## Crystals of space group I4_1/amd screened by formation energy

The aim is to find, among 14 crystals of space group I4_1/amd, one with a formation energy of -2.51 eV/atom, within 0.08 eV/atom. Candidates are calculated one after another with PBE in CP2K. Known values of the mean nearest-neighbour distance, from earlier calculations, are listed for each candidate below.

```
candidate  mean nearest-neighbour distance (Å)
LuVSe4                                    2.38
CaWO4                                     1.88
LaPO4                                     1.72
NbW                                       2.80
V2N                                       1.95
ScGaN2                                    2.09
ScAlN2                                    2.05
LuAsO4                                    1.82
SnSiO4                                    1.73
TiNbN2                                    2.14
TcO2                                      2.00
GeO2                                      1.89
YTaO4                                     1.92
VO2                                       1.93
```

For crystals of space group I4_1/amd, earlier results show that the formation energy is mostly higher where the mean nearest-neighbour distance is larger. This helps in choosing which candidate to try.

The first candidate is GeO2. Its formation energy comes out as -1.43 eV/atom.

Too high. The search moves to a smaller mean nearest-neighbour distance and takes LaPO4 (1.72 Å). Its result is -2.91 eV/atom.

A straight line through the last two results reaches the target at a mean nearest-neighbour distance near 1.77 Å. Next is SnSiO4, closest at 1.73 Å, which gives -1.90 eV/atom.

Given the rule of the search and the results of three runs, the wanted mean nearest-neighbour distance should be between 1.72 Å and 1.73 Å. No candidate that has not yet been tried has a value in that span, so the search ends without a match. The best result was -2.91 eV/atom, for LaPO4.